At which pressure does the mean nearest-neighbour distance of Mo3Sb7 (Im-3m) come to 2.783 Å, to within 0.001 Å? Calculations with r2SCAN in VASP are used to find out. Calculations are available only at the following settings: 0, 1, 2, 3 and 4 GPa.

A first calculation at 3 GPa yields 2.790 Å.

The current result is too high. Since pressure usually brings the atoms closer together, the next run uses 4 GPa, on the side this indicates. It gives 2.783 Å.

The deviation from the target is within the tolerance, which ends the search.